**Finding the strain along [001] under uniaxial stress that gives BaTe (rock salt) its wanted band gap**

The task: find the strain along [001] under uniaxial stress that gives BaTe (rock salt) a band gap of 1.948 eV, within 0.003 eV. We use r2SCAN in VASP. Only the settings -2.4, -1.2, 0, +1.2 and +2.4 % are available for a run, and the search stays within them.

A first run at +2.4 % returns 1.966 eV. The search starts at the end of the available range, but the value there is too high. As a result, every remaining candidate lies on one side, and 0 % comes next. It yields 1.950 eV. The search ends here, since the result matches 1.948 eV within the tolerance.